We now seek, among 12 sheets that contain selenium, a crystal with a minimum direct gap of 0.31 eV, allowing 0.06 eV. The minimum direct gap is obtained with LDA in CP2K for one candidate after another.

Earlier calculations give the mean nearest-neighbour distance of every candidate. These values are collected in the following table.

```
candidate,form,mean nearest-neighbour distance (Å)
Ge2Sb2Se5,2 layers,2.7610
YBiSe2S,single layer,2.7526
Sc2Se3,single layer,2.6089
Bi2Se2S,3 layers,2.8546
MoTeSe,"turned 180°, Te over a hollow",2.5836
Sb4Se3S3,2 layers,2.5777
MoSe2,5 layers,2.5103
GeSn3Se8,single layer,2.6096
ZrSnSe3S,2 layers,2.6020
BiAs3Te4Se2,single layer,2.7955
GeBi2Te3Se,single layer,2.9546
Sn2SeS3,2 layers,2.5759
```

Earlier results for sheets that contain selenium show that those with a larger mean nearest-neighbour distance mostly have a smaller minimum direct gap. This guides the choice of the next candidate.

The search starts with ZrSnSe3S. Its minimum direct gap is 0.83 eV. Since the value is too high, the next candidate is YBiSe2S, with a larger mean nearest-neighbour distance of 2.7526 Å. Its result is 1.86 eV. Contrary to the rule of thumb, YBiSe2S lies further from the target. Evidently the mean nearest-neighbour distance is not the whole story, and we continue. Since the value is too high, the next candidate is Bi2Se2S, with a larger mean nearest-neighbour distance of 2.8546 Å. Its result is 0.34 eV. Since the result is within the tolerance, the search has found its crystal.